Which of the films that contain cobalt has the net spin moment per atom we want

Our task is to find, among 13 films that contain cobalt, a crystal with a net spin moment per atom of 2.5 μB, within 0.1 μB. Each candidate gets its own LDA calculation in VASP 6.6.1. The geometry comes from another method: we relax each crystal structure with PBE before computing anything else.

Here is the density of states near the Fermi level for each candidate, taken from earlier calculations.

| candidate | crystal structure | film | DOS within 0.2 eV of the Fermi level (states/eV per atom) |
|---|---|---|---|
| CoSi(110) | – | 10 Å, Co at the surface | 0.8 |
| AlCo(10-10) | R-3m | 6.3 Å | 1.1 |
| MnFe2CoNi2(001) | P2/m | 6.1 Å | 1.0 |
| Fe3CoNi(0001) | – | 8 Å, Ni at the surface | 1.0 |
| MnFe3Co(0001) | – | 8 Å, Mn at the surface | 1.4 |
| ScTaFeCo(110) | P4mm | 8.7 Å | 0.8 |
| CoNiSi2(110) | Pmm2 | 6.6 Å | 0.6 |
| Fe2CoPt(010) | Immm | 6.4 Å | 1.2 |
| MnCoS2(11-20) | R-3m | 5.3 Å | 0.9 |
| Co3Ir2Si5(110) | – | 10 Å, Ir at the surface | 0.6 |
| MnFeCoPt(110) | P4mm | 8.2 Å | 0.8 |
| Al2Co3Si(100) | – | 8 Å, Si at the surface | 1.1 |
| Co2Rh3Ir(100) | – | 13 Å, Co at the surface | 1.5 |

Earlier results for films that contain cobalt show that those with a higher density of states near the Fermi level mostly have a larger net spin moment per atom. We use that to pick which candidate to try.

The first candidate is CoNiSi2(110), which gives 0.0 μB.

The result is below the target, so we go for a higher density of states near the Fermi level. With Fe2CoPt(010), at 1.2 states/eV per atom, we get 2.0 μB.

The linear estimate from our last two results points to a density of states near the Fermi level of about 1.3 states/eV per atom. We take MnFe3Co(0001), nearest at 1.4 states/eV per atom, and get 2.6 μB.

MnFe3Co(0001) gives 2.6 μB, which meets the target of 2.5 μB after three runs.